Search among crystals that contain vanadium for a given transverse speed of sound

Target: a transverse speed of sound of 4.02 km/s, within 0.08 km/s, among 8 crystals that contain vanadium. Each candidate is calculated in turn with PET-OMat-S in UPET 0.3.1. Each candidate's mean atomic mass is known from the start. The values are as follows.

```
candidate,structure,mean atomic mass (u)
HfVO4,Pmn2_1,49
VPdPt,Fddd,117
Zr2VMn4W,R-3m,80
ScVB2,P2_1/m,29
TiVMnFe,P4mm,52
TiTaVC3,I4mm,53
VCoPt2Si4,Pm,77
VNiPd,Imm2,72
```

The choice was guided by earlier results for crystals that contain vanadium: where the mean atomic mass is higher, the transverse speed of sound is mostly lower.

The first candidate is VPdPt, with a transverse speed of sound of 2.58 km/s. The result is too low, so a crystal with a lower mean atomic mass is taken next: Zr2VMn4W, with 80 u. It gives 2.66 km/s. To bring the result up, HfVO4 is calculated next, with a lower mean atomic mass of 49 u. It gives 2.76 km/s. Since the last value falls short of the target, a candidate with a lower mean atomic mass is chosen. ScVB2 (29 u) gives 5.60 km/s. Between 29 u and 49 u is where the mean atomic mass of the wanted crystal is expected to lie, according to the results obtained and the rule followed. No untried candidate is found there, so the search is ended without a match. Of the crystals computed, HfVO4 came closest, at 2.76 km/s. In total, four runs were made.